The question here concerns WN (wurtzite): what biaxial strain in the (0001) plane brings its density of states near the Fermi level to 0.67 states/eV per atom, give or take 0.01 states/eV per atom? Calculations with PBE, carried out in SIESTA, provide the answer. In answering it, we can draw only on calculations at -3.6, -2.4, -1.2 and 0 %, the settings at which runs are possible.

The search opens with a run at 0 %, and the result is 0.70 states/eV per atom.

The first run already used a setting at one end of the available range, and its value came out too high. Only settings on one side of it are therefore left to try, so the search moves on to −1.2 %, which gives 0.67 states/eV per atom. This lies within the tolerance of the target, so the search ends here.